Finding the shear strain between [110] and [001] that gives SiGe (zinc blende) the wanted minimum direct gap

Goal: find the shear strain between [110] and [001] that brings the minimum direct gap of SiGe (zinc blende) to 1.94 eV, give or take 0.03 eV. Method: G0W0@PBE, code: VASP. We did not relax the structures again here. They come from an earlier relaxation with r2SCAN. The setup allows runs at 0, +1.8, +3.6 and +5.4 % and at nothing in between.

At 0 % the result is 2.54 eV. The first run sat at one end of the available range and came out too high, so only settings on one side remain. The next run uses +3.6 % and gives 2.21 eV. Drawing a straight line through the last two points puts the target near +6.5 %. So we go to +5.4 %, which gives 1.96 eV. The result lies within the tolerance, and we stop the search at this point.